Here the task is to pick, out of 12 crystals with the fluorite structure, one whose density is 7.401 g/cm³, within 0.200 g/cm³. Each candidate is run separately with r2SCAN in the unnamed code.

The mean atomic mass is already known for every candidate, as listed below.

| candidate | mean atomic mass (u) |
|---|---|
| ScH2 | 16 |
| VO2 | 28 |
| CaSi2 | 32 |
| AgSn2 | 115 |
| ZnIn2 | 98 |
| MoO2 | 43 |
| GaIn2 | 100 |
| RuSi2 | 52 |
| CdF2 | 50 |
| ZrO2 | 41 |
| AlGa2 | 55 |
| LuH2 | 59 |

Earlier results for crystals with the fluorite structure show that those with a higher mean atomic mass mostly have a higher density, which helps guide the choice.

I began with ScH2 and got a density of 2.887 g/cm³. Too low. Moving to a higher mean atomic mass, the next candidate is ZnIn2 at 98 u, giving 7.002 g/cm³. A straight line through the last two results puts the target at a mean atomic mass of about 106 u. Of those left, GaIn2 comes nearest (100 u), and it gives 6.525 g/cm³. That moved away from the target for GaIn2, so the rule based on mean atomic mass clearly has limits. Since the result is below the target, I picked AgSn2, with a higher mean atomic mass of 115 u, and got 7.515 g/cm³. It falls within the tolerance, so the crystal has been found.